This example shows how to search for the strain along [0001] under uniaxial stress that brings the volume per atom of HfTaN2 (P-6m2) to 10.89 Å³, within 0.01 Å³. Each run is a PBEsol calculation in VASP 6.6.1. Only the following settings are available for the runs: 0, +0.5, +1 and +1.5 %.

Starting at 0 %, we obtain 10.85 Å³. With the value currently too low, we can use the fact that stretching a crystal usually gives it more volume. This points us to +0.5 %, which gives 10.88 Å³. That falls within the tolerance, and the search is complete.